Calculations with PBE in the unnamed plane-wave code, done one candidate at a time, were used to find which of 10 crystals that contain lithium has an elastic constant C33 of 71.23 GPa, within 6.00 GPa. Earlier calculations give the following formation energies for the candidates:

```
candidate   structure  formation energy (eV/atom)
Sr3LiNbO6        R-3c                     -2.7610
LiAgO          I4/mmm                     -1.0324
LiHgC12        P6/mmm                     -0.1156
Na3LiI4          R-3m                     -1.3503
Li2CdSiSe4        I-4                     -0.8352
Li2TaNbO6          R3                     -2.6392
LiY2Si2        P4/mbm                     -0.6712
LiY6In          P-6m2                     -0.0445
Li2TiF6      P4_2/mnm                     -3.2514
LiAuO          I4/mmm                     -0.9886
```

In crystals that contain lithium, the formation energy and elastic constant C33 have mostly moved in opposite directions in earlier results: a higher formation energy, a lower elastic constant C33. That is used to pick the next candidate. The first run, for Sr3LiNbO6, gives 172.87 GPa. That is above target. Next is LiAgO, with a higher formation energy of -1.0324 eV/atom. Result: 87.54 GPa. Fitting a line through the last two results gives a formation energy of roughly -0.7020 eV/atom. Of the remaining crystals, LiY2Si2 comes closest with -0.6712 eV/atom, and gives 122.35 GPa. Contrary to the rule of thumb, LiY2Si2 lands further from the target, so more than formation energy matters. Since the value is too high, a higher formation energy is needed. LiY6In, with -0.0445 eV/atom, gives 67.11 GPa. The answer is LiY6In, with 67.11 GPa against a target of 71.23 GPa, after four runs.